Using PET-OMat-S in UPET 0.3.1, we look for the biaxial strain in the (0001) plane that brings the mean nearest-neighbour distance of Al3Cu2 (P-3m1) to 2.4702 Å, within 0.0004 Å. Runs are available at -1.6, -0.8, 0, +0.8 and +1.6 % and at no other setting, so the answer must be one of these.

A first calculation at 0 % gives 2.4711 Å.

That is too high, and one run does not show which way to go, so we try +0.8 %. It gives 2.4692 Å. We find no setting within the tolerance. The results for 0 % and +0.8 % enclose the target, 2.4702 Å, and 0 % lies closest at 2.4711 Å. Drawing a straight line between the two, we estimate the target at about +0.38 %.